Calculations with PBE in FLEUR were used to locate the biaxial strain in the (0001) plane at which the Fermi velocity of AuPt (R-3m) came to 6.70 ×10⁵ m/s, within 0.06 ×10⁵ m/s. The calculations were carried out on structures relaxed with PBEsol. Only the settings -1.6, -0.8, 0, +0.8 and +1.6 % were available for the calculations.

The first run, at 0 %, gave 6.39 ×10⁵ m/s. As the value lay below the target and its dependence on the setting was not yet known, a second point at +0.8 % was calculated. It gave 6.10 ×10⁵ m/s. Drawing a straight line through the last two points gave an estimate of about −0.86 %. The nearest available setting was −0.8 %, which gave 6.72 ×10⁵ m/s. The target of 6.70 ×10⁵ m/s was thus met within the tolerance, and no further runs were made.

The following table records every run described above, in chronological order.

```
strain (%)  mean Fermi velocity (×10⁵ m/s)
0                                     6.39
0.8                                   6.10
−0.8                                  6.72
```